The task is to find, among 11 crystals that contain scandium, one with a density of 4.56 g/cm³ within 0.10 g/cm³. The density is calculated with PBE in the unnamed plane-wave code, candidate by candidate.

Known mean atomic masses of the candidates:

| candidate | mean atomic mass (u) |
|---|---|
| ScFe2 (P6_3/mmc) | 52.2 |
| ScTaO4 (C2/c) | 48.3 |
| LuSc7Te (P-6) | 68.6 |
| Sc5PN4 (R-3m) | 31.2 |
| Lu3Sc5Te (P-62m) | 97.5 |
| Sc2TaNbAgAu (Cm) | 111.4 |
| ScAlInN3 (Cc) | 38.1 |
| CsScW2O8 (P-3m1) | 56.1 |
| Sc6Al3GaN10 (Amm2) | 28.0 |
| Y2ScGaN4 (R-3m) | 43.6 |
| YSc2InN4 (R3m) | 43.7 |

Among crystals that contain scandium, a higher mean atomic mass has mostly gone with a higher density in earlier results, and the choice follows this.

1. Starting with Lu3Sc5Te, we obtain a density of 6.24 g/cm³.
2. Too high. We move to a lower mean atomic mass and take LuSc7Te (68.6 u), which gives 4.58 g/cm³.

With the target, 4.56 g/cm³, met, this is the crystal sought. The search ends after two runs.